Here we search 10 crystals that contain lead for one with a formation energy of -2.074 eV/atom, accepting a deviation of 0.080 eV/atom. The calculations, made one candidate at a time, use PBE+U in VASP 6.6.1. The table below gives the mean atomic mass of each candidate, which is known in advance.

| candidate | structure | mean atomic mass (u) |
|---|---|---|
| Cr4Pb2O9F2 | C2/m | 47 |
| Fe3Ag2Pb2O6 | C2/m | 69 |
| SrMnPbO4 | P2_12_12_1 | 59 |
| TbCr3PbO7 | Cmm2 | 53 |
| YCo3PbO7 | Cm | 49 |
| Gd12Ni6Pb | Im-3 | 129 |
| Gd2Ge2Pb | P4/mbm | 133 |
| EuRh6Pb6 | Cmcm | 155 |
| CoRhPb3O6 | C2/c | 80 |
| GdCo2Pb9 | P6/mmm | 178 |

Earlier results for crystals that contain lead show that those with a higher mean atomic mass mostly have a higher formation energy. We use this trend to guide our choice. Our starting candidate is YCo3PbO7, whose formation energy is found to be -1.827 eV/atom. Since the value is too high, the next candidate should have a lower mean atomic mass. We take Cr4Pb2O9F2 (47 u) and find -2.012 eV/atom. Its value matches the target of -2.074 eV/atom within the tolerance, so this crystal is the one we sought.